## Search over biaxial strain in the (0001) plane for a target maximum atomic spin moment of CrSe2 (CdI2 type)

At which biaxial strain in the (0001) plane does the maximum atomic spin moment of CrSe2 (CdI2 type) reach 2.79 μB, within 0.01 μB? r2SCAN calculations in VASP 6.6.1 answer this. Structures used here come from an earlier relaxation with rev-vdW-DF2. The answer is limited to the computed settings, which are -3, -1.5, 0, +1.5 and +3 %.

The search begins at 0 % with a result of 2.84 μB. The value lies above the target, and a probe at -3 % follows to find the direction. It returns 2.79 μB. This satisfies the tolerance. No more settings are tried.